Finding the biaxial strain in the (10-10) plane at which InGaZnO4 (R3m) reaches a target volume per atom

At which biaxial strain in the (10-10) plane does the volume per atom of InGaZnO4 (R3m) come to 11.84 Å³, within 0.01 Å³? This was determined from r2SCAN calculations in VASP. Within this study, runs can be made at 0, +0.5, +1 and +1.5 % and at no other setting.

Starting from 0 %, we obtain 11.72 Å³. At this stage the result was too low. It is known that stretching a crystal usually gives it more volume, so +1 % was chosen next, giving 11.83 Å³. Since this result is within the tolerance, no further runs were needed. In total, the search took two runs.